For SiC (zinc blende), the biaxial strain in the (110) plane is sought at which the mean nearest-neighbour distance equals 1.8821 Å within a tolerance of 0.0020 Å. The mean nearest-neighbour distance is calculated with PBEsol using Quantum ESPRESSO 7.5. Calculations are available only at -2.25, -1.5, -0.75 and 0 %.

At -2.25 %, the starting point, the calculation gives 1.8532 Å.
The value obtained so far is too low. Since stretching a crystal usually moves its atoms apart, the next setting is -1.5 %, which gives 1.8640 Å.
A straight line through the last two runs reaches the target at about -0.24 %. The nearest available setting lies at 0 %, where the result is 1.8865 Å.
The target lies between the results at -1.5 % and 0 %, so the next run is made at -0.75 %, between the two. It gives 1.8751 Å.
The target of 1.8821 Å lies between the results for -0.75 % and 0 %, which are neighbouring settings, but neither result is within the tolerance. The closer of the two is 0 %, with 1.8865 Å. Linear interpolation between the two results reaches the target at about -0.29 %.

For reference, all runs are collected in the table below in chronological order.

| strain (%) | mean nearest-neighbour distance (Å) |
|---|---|
| -2.25 | 1.8532 |
| -1.5 | 1.8640 |
| 0 | 1.8865 |
| -0.75 | 1.8751 |